# A set effective hole mass sought among crystals that contain selenium

The question was which of 12 crystals that contain selenium came to an effective hole mass of 0.155 mₑ, within 0.020 mₑ. Candidates were calculated one after the other with r2SCAN+D4 in the unnamed code. The table below records the band gap of the candidates, taken from earlier calculations.

```
candidate      structure  band gap (eV)
Zn5SeS4              R3m          2.195
ZnHgSe2           Pna2_1          0.542
Al2SeS             P-6m2          1.606
In2SeS               R3m          1.018
MgAlGaSe4            I-4          2.968
In2SeS             P-3m1          1.061
In6TeSe2S3            Cm          0.961
Zn2Cd2SeS3           R3m          1.650
In4Se3S             P3m1          0.922
Ga2TeSe            P-6m2          0.667
Mg3Zn2CdSe3S3       P31m          2.414
Mg3Zn2CdSe6         P3m1          1.903
```

The next candidate was chosen using earlier results for crystals that contain selenium, in which a larger band gap mostly came with a larger effective hole mass.

Started with In6TeSe2S3, which gave 0.299 mₑ. Since the value was too high, the next candidate needed a smaller band gap. ZnHgSe2, at 0.542 eV, was run and gave 0.157 mₑ. That matched the target of 0.155 mₑ within the tolerance, and the search among crystals stopped here.